For MoP2 (Cmc2_1), the distance to the site's neighbours depends on the share of Mo replaced by Ag. This search finds the share of Mo replaced by Ag that gives a distance to the site's neighbours of 2.6094 Å, within 0.0050 Å. The calculations are done with r2SCAN in VASP. Calculations are restricted to the settings 0, 8.33, 12.5 and 25 %.

At 0 %, the first run gives 2.4932 Å. The first run used the setting at one end of the range, and its value is too low. Only settings on one side of it remain. The next run uses 12.5 %. It gives 2.6214 Å. The target lies between the results at 0 % and 12.5 %. The next run is at 8.33 %, between these two settings. It gives 2.6091 Å. This meets the tolerance. The workflow ends the search. The exact target of 2.6094 Å corresponds to about 8.43 %, interpolated from the runs.